# Adjusting biaxial strain in the (0001) plane to reach a set minimum direct gap for ScGaIn2O6 (R3)

The biaxial strain in the (0001) plane is sought at which ScGaIn2O6 (R3) has a minimum direct gap of 2.60 eV (tolerance 0.01 eV). Runs are done with PBE in SIESTA. All structures were first relaxed with PBEsol and then used as input. Calculations are restricted to the settings -0.75, 0, +0.75 and +1.5 %.

Run 1 at −0.75 %: 2.66 eV.

Setting 0 % was chosen next. The first run, at the end of the available range, had given a value above the target, which leaves only settings on one side. The run with 0 % gives 2.60 eV. The search ends at 0 %, where the value is 2.60 eV. Two runs were needed.